Which of 13 crystals that contain indium reaches a density of 7.16 g/cm³, within 0.30 g/cm³? Candidates are calculated one after another with PBEsol in VASP 6.6.1. Known mean atomic mass for all candidates is listed below.

| candidate | structure | mean atomic mass (u) |
|---|---|---|
| ScNb2InO8 | P2 | 39.47 |
| InCuPd2 | P4/mmm | 97.80 |
| Al2Ga3InP6 | C2 | 46.98 |
| InPd5 | R32 | 107.82 |
| Al3Ga2InP6 | Pm | 43.42 |
| Zn2In3CdPt2 | I4mm | 122.22 |
| InCo | CsCl type | 86.88 |
| Ba2InSbO6 | P4/mmm | 60.72 |
| ScInN2 | Amm2 | 46.95 |
| InCu3 | Cu3Au type | 76.36 |
| InBP2 | P3m1 | 46.89 |
| YScIn2N4 | P4/mmm | 52.44 |
| InCu2Sb | P-6m2 | 90.92 |

The choice is guided by earlier results for crystals that contain indium: where the mean atomic mass is higher, the density is mostly higher as well. First run: InCu3, giving 9.29 g/cm³. To bring the value down, YScIn2N4 (mean atomic mass 52.44 u, so lower) is tried: 6.82 g/cm³. From a straight line through the last two points, the target lies at a mean atomic mass of roughly 55.73 u. Ba2InSbO6, with 60.72 u, comes closest and gives 7.03 g/cm³. The target is met within the tolerance, and this crystal ends the search.